### NiPt3Si2Ge2 (Pm): finding the right biaxial strain in the (001) plane for a target volume per atom

Looking for the biaxial strain in the (001) plane that puts the volume per atom of NiPt3Si2Ge2 (Pm) at 14.157 Å³ to within 0.030 Å³, using PBEsol calculations in Quantum ESPRESSO. The available settings are limited to -4.5, -3, -1.5 and 0 %, and the answer must be sought among these.

The first run, at 0 %, gives 14.739 Å³.

With the value too high and knowing that stretching a crystal usually gives it more volume, we step over to −3 %. That run gives 14.334 Å³.

Drawing a straight line through the last two points puts the target near −4.3 %. So next is −4.5 %: 14.170 Å³.

Close enough to 14.157 Å³, so we're done.